# Tuning the volume per atom of Si7Ge5 (P3m1) by strain along [1-100] under uniaxial stress

This workflow looks for the strain along [1-100] under uniaxial stress that brings the volume per atom of Si7Ge5 (P3m1) to 21.14 Å³, allowing a deviation of 0.02 Å³, and answers the question with PET-OMAD-S calculations in UPET. Calculations are limited to a fixed set of settings, namely -2, -1, 0, +1 and +2 %.

A first calculation at -2 % yields 20.80 Å³.

It is known that stretching a crystal usually gives it more volume. With the value so far too low, the workflow continues on the side this indicates and calculates -1 %, which yields 20.92 Å³.

The linear estimate from the last two runs is about +0.8 %. Taking the nearest available setting, +1 %, the calculation gives 21.14 Å³.

This result lies within the tolerance around the target of 21.14 Å³, so the search stops here after three runs.